A density of 4.346 g/cm³, to within 0.090 g/cm³, is sought among 11 crystals that contain sulfur. Each candidate in turn is calculated with CHGNet 0.3.0 in the chgnet package. The mean atomic mass of each candidate is already known and is listed below.

| candidate | structure | mean atomic mass (u) |
|---|---|---|
| ZnCd3Se2S2 | Cm | 78 |
| Zn3SeS2 | Imm2 | 57 |
| Mg2Cd3S5 | I-4m2 | 55 |
| FeCuSO | P3m1 | 42 |
| MgS | rock salt | 28 |
| Hg2SeS | P-4m2 | 128 |
| Mg2ZnGe3S6 | P2/m | 44 |
| GaCuS2 | I-42d | 49 |
| LiNdSO | P4/nmm | 50 |
| NaSbTeS | Pmm2 | 76 |
| Na2S | P6_3/mmc | 26 |

The choice is guided by earlier results for crystals that contain sulfur: within that group, those with a higher mean atomic mass mostly show a higher density.

The first calculation, for Na2S, yields 2.111 g/cm³.

The value is too low. A crystal with a higher mean atomic mass is taken next, NaSbTeS (76 u), and gives 4.513 g/cm³.

Since the result exceeds the target, Zn3SeS2 is chosen next for its lower mean atomic mass of 57 u. Its value is 4.420 g/cm³.

With 4.420 g/cm³, Zn3SeS2 meets the target of 4.346 g/cm³, after three runs.